### Tuning the volume per atom of Al2Ga3InAs6 (P31m) by biaxial strain in the (0001) plane

This search looks for the biaxial strain in the (0001) plane that gives Al2Ga3InAs6 (P31m) a volume per atom of 24.118 Å³, within 0.040 Å³. All runs use PBEsol in the unnamed code. The available settings are -0.8, 0, +0.8 and +1.6 %. No others can be run.

The first run is at 0 %. It gives 23.542 Å³. The result is too low. From physics, stretching a crystal usually gives it more volume. That points to +1.6 % as the next setting. +1.6 % gives 24.134 Å³.

This is within the tolerance. The search ends here. An interpolated estimate for exactly 24.118 Å³: about +1.557 %.